### Screening of crystals that contain indium for a target maximum zone-centre phonon frequency without LO shift

Calculations with MACE-MPA-0+D3(BJ) in MACE 0.3.16 were run one candidate at a time to find which of 11 crystals that contain indium gives a maximum zone-centre phonon frequency without LO shift of 548.6 cm⁻¹ within 20.0 cm⁻¹.

Earlier calculations had given the following values of bulk modulus for the candidates.

| candidate | bulk modulus (GPa) |
|---|---|
| InP (zinc blende) | 72.1 |
| ScInN2 (P3m1) | 116.8 |
| AlInS3 (R32) | 92.8 |
| ScInCdO4 (R3m) | 134.1 |
| InSb (wurtzite) | 44.1 |
| Al3GaIn2N6 (P31m) | 172.6 |
| Ga5In3TeSe7 (Cm) | 33.2 |
| InAs (zinc blende) | 58.0 |
| Ga3In2As5 (Cm) | 62.2 |
| InSe (P-6m2) | 26.5 |
| Ga2InN3 (Imm2) | 147.1 |

Previous results for crystals that contain indium had shown that a higher bulk modulus was mostly accompanied by a higher maximum zone-centre phonon frequency without LO shift, and the next pick was based on this. The first candidate was InSe, with a maximum zone-centre phonon frequency without LO shift of 223.2 cm⁻¹. Too low. The next candidate, ScInN2, had a higher bulk modulus (116.8 GPa) and gave 518.8 cm⁻¹. Drawing a straight line through the last two points gave a bulk modulus of about 125.9 GPa. ScInCdO4, with 134.1 GPa, was nearest among those left and yielded 556.8 cm⁻¹. This crystal matched the requirement, and the search ended after three runs.